On the thickness of a film with (100) faces required for a given mean nearest-neighbour distance in ZrSiS (P4/nmm)

The question addressed here is what thickness of a film with (100) faces gives ZrSiS (P4/nmm) a mean nearest-neighbour distance of 2.556 Å, allowing a deviation of 0.001 Å. It is answered by calculations with PBE in VASP. Only the following settings can be computed: 5.3, 8.9, 12.4 and 16 Å.

At 8.9 Å, the initial calculation yields 2.570 Å. This is above the target. Since a single run does not show which direction to take, a second run is made at 12.4 Å, giving 2.577 Å.

Since the last change was in the wrong direction, 5.3 Å is tried instead and yields 2.556 Å. The tolerance is satisfied with this run, which concludes the search after three runs.